## Screening crystals of space group Amm2 that contain iridium for a target net spin moment per atom

Target: a net spin moment per atom of 2.35 μB within 0.05 μB, among 8 crystals of space group Amm2 that contain iridium. Each candidate is calculated in turn with PBE in VASP 6.6.1.

Known mean nearest-neighbour distances of the candidates, taken from earlier calculations, are listed below.

| candidate | mean nearest-neighbour distance (Å) |
|---|---|
| IrWO5 | 1.91 |
| Co5Ir | 2.49 |
| TaCo5IrMo | 2.53 |
| Fe3Ni2IrB6 | 1.98 |
| FeIrP | 2.26 |
| Zr2VIr3Si3 | 2.52 |
| CaMn5Ir2 | 2.66 |
| SrCaIr2O6 | 2.11 |

For crystals of space group Amm2 that contain iridium, earlier results link a larger mean nearest-neighbour distance mostly to a larger net spin moment per atom. The choice of candidates follows this.

1. For SrCaIr2O6, the first candidate, net spin moment per atom is 0.02 μB.
2. Below the target, so a larger mean nearest-neighbour distance is tried next. CaMn5Ir2, at 2.66 Å, gives 2.37 μB.

Close enough to 2.35 μB, so this is the crystal sought.